This section asks what share of In replaced by Ga brings the formation energy of In8SbAsP6 (Cm) to -0.255 eV/atom. A tolerance of 0.008 eV/atom applies, and the calculations use PBE in VASP. Calculations are available only at 0, 25, 62.5, 75 and 100 %.

At 62.5 %, the first calculation gives -0.270 eV/atom. This value is too low. One run does not show which way to move, so a second run is made at 75 %. It gives -0.288 eV/atom. Since the last step went the wrong way, 0 % is tried instead. It gives -0.197 eV/atom. The target lies between the results at 0 % and 62.5 %. The next run is therefore at 25 %, between the two. It gives -0.228 eV/atom. Between 25 % and 62.5 % there is no further setting to try. The target of -0.255 eV/atom lies between their results, yet both miss the tolerance. The nearer result, -0.270 eV/atom, belongs to 62.5 %. A linear estimate puts the crossing at about 49 %.